We have 11 crystals of three elements and want one whose effective hole mass is 0.90 mₑ, give or take 0.05 mₑ. We calculate the effective hole mass for one candidate after another with PBE in CP2K. The geometry comes from another method: we relax each crystal structure with r2SCAN before computing anything else. We know the minimum direct gap of every candidate from earlier calculations. The table shows them.

| candidate | structure | minimum direct gap (eV) |
|---|---|---|
| ZrSiC2 | P6_3mc | 0.74 |
| Hf3TiO8 | I-42m | 3.55 |
| Al2GaAs3 | Imm2 | 1.41 |
| TaAgN2 | R-3m | 1.27 |
| Y2Mg3Bi4 | P-43m | 1.25 |
| LiNbO2 | P6_3/mmc | 1.68 |
| Mg3Zn5Te8 | Pm | 1.48 |
| Zr3HfSe8 | Amm2 | 0.44 |
| MgZn2Te3 | Imm2 | 1.50 |
| ScNbO4 | P-4m2 | 2.11 |
| TaVO5 | Pm | 1.47 |

If we look at earlier results for crystals of three elements, a larger minimum direct gap mostly comes with a larger effective hole mass. We choose the next candidate with that in mind.

We try Zr3HfSe8 first and find 0.26 mₑ. That lands too low. We choose Y2Mg3Bi4, which has a larger minimum direct gap of 1.25 eV, and get 0.28 mₑ. Since we're below the target, we try ScNbO4, with its larger minimum direct gap of 2.11 eV. It gives 1.29 mₑ. A straight line through the last two results aims at a minimum direct gap near 1.78 eV. So we run LiNbO2, whose minimum direct gap of 1.68 eV is the closest left, and get 0.66 mₑ. So here is where the search ends. The results so far and the rule we follow put the minimum direct gap we want between 1.68 eV and 2.11 eV, but none of the untried candidates falls in that window. The closest we get is LiNbO2's, at 0.66 mₑ.